Goal: find which of 10 crystals of four elements has a longitudinal speed of sound of 6.61 km/s, within 0.10 km/s. We calculate the longitudinal speed of sound one candidate at a time with PET-OMAD-S in UPET 0.3.1. Earlier calculations give the volume per atom for each candidate, listed in the table below.

| candidate | structure | volume per atom (Å³) |
|---|---|---|
| WMoSi2Ge2 | Cm | 14.08 |
| Cs2NaScF6 | Fm-3m | 17.01 |
| GaIn3As2P2 | R3m | 25.46 |
| SrCuAuGe2 | I-4m2 | 19.51 |
| MgZnHgTe3 | Imm2 | 31.90 |
| Ge2SnTe2Se | P3m1 | 26.27 |
| MgSc2AlAg4 | P4/mmm | 17.79 |
| HfW2Mo3N6 | P-3m1 | 10.13 |
| AuPdSnSb | P3m1 | 21.23 |
| Al2InCu3O6 | C2/m | 11.06 |

Within crystals of four elements, earlier results show that a larger volume per atom mostly means a lower longitudinal speed of sound. The search relies on this rule for these crystals only. Starting candidate MgSc2AlAg4. Result: 4.36 km/s. That is too low, so we move to a crystal with a smaller volume per atom: HfW2Mo3N6, at 10.13 Å³. It gives 6.91 km/s. From the last two results, a straight line places the target at a volume per atom of about 11.03 Å³. Al2InCu3O6, with 11.06 Å³, lies closest and yields 6.55 km/s. This crystal is the one the search looks for, so it stops here.